For Ge2N2O (Cmc2_1), we look for the share of Ge replaced by Si that brings the lattice parameter b to 5.7188 Å, allowing a deviation of 0.0100 Å, and we do so by running PBEsol calculations in VASP. The calculations, however, can be carried out only at 0, 25, 50, 75 and 100 %, so any answer has to come from among these settings.

At 75 %, the first calculation gives a value of 5.5762 Å. That lies below the target. With only one run we do not yet know which way to move, so we add a run at 100 %, which yields 5.5210 Å. A straight line through the last two runs reaches the target at about 10 %. The nearest available setting is 0 %, which gives 5.7822 Å. By a linear estimate from the last two runs, the target should lie at about 24 %. The run at 25 %, the nearest setting available, gives 5.7119 Å. The result therefore lies close enough to the target of 5.7188 Å, and we stop after four runs.

The table below collects all of the runs just described, listed in the order in which they were carried out.

```
share replaced (%)   b (Å)
75                  5.5762
100                 5.5210
0                   5.7822
25                  5.7119
```